Here 12 crystals of space group P3m1 are checked one at a time for a mean nearest-neighbour distance of 2.379 Å, to within 0.020 Å, using LDA in VASP. The mean atomic mass of every candidate is already known and listed below.

| candidate | mean atomic mass (u) |
|---|---|
| VMoP2 | 52.21 |
| TaVSi | 86.66 |
| Si5Ge | 35.51 |
| Mg4ZnCdSe6 | 62.40 |
| InCuPd | 94.93 |
| Co2NiSn2 | 82.80 |
| TiFe8WMo2 | 72.53 |
| MgZn3O4 | 35.56 |
| Nb2GeC | 67.61 |
| Hf2TiSe3S3 | 81.99 |
| Co5NiPd2 | 70.77 |
| ZrSeS | 67.42 |

We can use a trend seen before in crystals of space group P3m1: a higher mean atomic mass mostly comes with a larger mean nearest-neighbour distance. It points to the next candidate.

The first candidate is TaVSi. Its mean nearest-neighbour distance comes out at 2.480 Å.

Since the result is too high, we turn to TiFe8WMo2, which has a lower mean atomic mass (72.53 u). It gives 2.389 Å.

That fits the target of 2.379 Å. The crystal is found after two runs.